For Zn6Te5Se (P3m1), the uniaxial stress depends on the strain along [1-100] under uniaxial stress. The search seeks a uniaxial stress of 1.0 GPa, within 0.1 GPa. The calculations use SIESTA 5.4.2 with vdW-DF-cx. The possible settings are -2, -1, +1 and +2 %. Values between them were not calculated.

A first calculation at -2 % yields -1.1 GPa. The last result was too low. In general, more stretching needs more tensile stress. This led to -1 % as the next setting, with a result of -0.6 GPa. A straight line through the last two runs reaches the target at about +2.2 %. The nearest available setting is +2 %. It gives 1.2 GPa. Since the target lies between the values at -1 % and +2 %, the next setting is +1 %. It yields 0.6 GPa. No available setting met the tolerance. The target of 1.0 GPa lies between the results for +1 % and +2 %, but neither is close enough. The closer result came from +2 %, with 1.2 GPa. A straight line between the two results reaches 1.0 GPa at about +1.7 %.

The following table summarizes the runs. Their order is the order in which they were made.

```
strain (%)  uniaxial stress (GPa)
-2                           -1.1
-1                           -0.6
2                             1.2
1                             0.6
```